This experiment searches 11 films with (111) faces for a work function of 4.87 eV, with a tolerance of 0.05 eV. The work function of each candidate is obtained separately with LDA in GPAW.

The mean nearest-neighbour distance of each candidate is known from earlier calculations and is listed below.

```
candidate       crystal structure                     film  mean nearest-neighbour distance (Å)
IrSi2(111)                      –  10 Å, Si at the surface                               2.4155
Mg9CdHg2(111)                   –   8 Å, Hg at the surface                               3.0212
Al3Co(111)             Cu3Au type                    4.3 Å                               2.5360
Mg9CdAg2(111)                   –   8 Å, Ag at the surface                               2.9813
Al(111)                       fcc                   18.7 Å                               2.8181
Mg9CdBi2(111)                   –   8 Å, Bi at the surface                               3.0507
LiCd(111)                   Fd-3m                   11.2 Å                               2.7373
Ir3Si4Ge2(111)                  –  10 Å, Ge at the surface                               2.4231
Li3Sb(111)             Cu3Au type                    7.1 Å                               2.8249
Mg3Cd(111)                      –   8 Å, Cd at the surface                               3.0512
MnPt3(111)             Cu3Au type                    4.4 Å                               2.6663
```

For films with (111) faces, previous results show that the work function is mostly smaller where the mean nearest-neighbour distance is larger. The next candidate is chosen with this in mind.

The first candidate is Mg9CdBi2(111), and its work function comes out at 4.03 eV. The result falls short of the target. The next candidate therefore has a smaller mean nearest-neighbour distance: LiCd(111) (2.7373 Å), which gives 3.22 eV. Against the rule of thumb, LiCd(111) lies further from the target than before. The mean nearest-neighbour distance evidently does not decide the matter alone, and the search goes on. Since the value lies below the target, IrSi2(111) is chosen for its smaller mean nearest-neighbour distance of 2.4155 Å. Its result is 5.23 eV. Joining the two latest results by a straight line places the target near a mean nearest-neighbour distance of 2.4731 Å. Ir3Si4Ge2(111), with 2.4231 Å, is the nearest remaining candidate and yields 4.84 eV. The crystal sought has thus been found, and the search is complete.